Finding a crystal with the required minimum optical phonon frequency among crystals of space group Pna2_1

Find which of 8 crystals of space group Pna2_1 has a minimum optical phonon frequency within 1 cm⁻¹ of 61 cm⁻¹. Each candidate is calculated in turn, using MACE-MPA-0 in MACE. Earlier calculations give the volume per atom of each candidate, listed below.

```
candidate  volume per atom (Å³)
MgSiAs2                    24.3
SiO2                       15.7
ZnP2                       20.0
LiInS2                     23.6
ZnHgSe2                    27.0
TiZnO3                     10.4
WMoC                       12.6
CrInO3                     11.1
```

For crystals of space group Pna2_1, earlier results show the minimum optical phonon frequency is mostly lower where the volume per atom is larger. That points the way. Starting with CrInO3, the calculated minimum optical phonon frequency is 85 cm⁻¹. Above target, so the next candidate has a larger volume per atom. This is ZnP2, at 20.0 Å³, giving 76 cm⁻¹. Too high, so MgSiAs2 is tried next, with its larger volume per atom of 24.3 Å³. Result: 61 cm⁻¹. That is close enough to the target, so this crystal is the answer.